## Finding the strain along [001] under uniaxial stress that gives TiWO5 (Amm2) a wanted volume per atom

The question is which strain along [001] under uniaxial stress gives TiWO5 (Amm2) a volume per atom of 13.267 Å³, to within 0.020 Å³, and it is answered by PBE calculations in the unnamed code. Calculations are available only at 0, +1.5, +3 and +4.5 %, so the answer has to be chosen from among these settings.

We begin at 0 % and obtain 13.225 Å³. We know that stretching a crystal usually gives it more volume. With the value so far too low, this tells us to continue with +1.5 %, and that run yields 13.332 Å³. The search therefore stops without success. The results for 0 % and +1.5 %, two neighbouring settings, enclose 13.267 Å³, but neither is within the tolerance. We report 0 % as the closest, with 13.225 Å³, and note that a straight line between the two results reaches the target at about +0.6 %.